The task is to find the biaxial strain in the (0001) plane at which the volume per atom of SrMgSe2 (R-3m) reaches 24.514 Å³, within 0.040 Å³. Each run is a PBEsol calculation in VASP. The set of permitted settings is limited to -2.25, -1.5, -0.75 and 0 %.

A first calculation at 0 % gives 24.763 Å³. The current value is too high. Since stretching a crystal usually gives it more volume, the next run uses -1.5 %, which gives 24.295 Å³. The linear estimate from the last two runs is about -0.80 %. The run at -0.75 %, the closest available setting, gives 24.530 Å³. With this result inside the tolerance, the workflow finishes after three runs.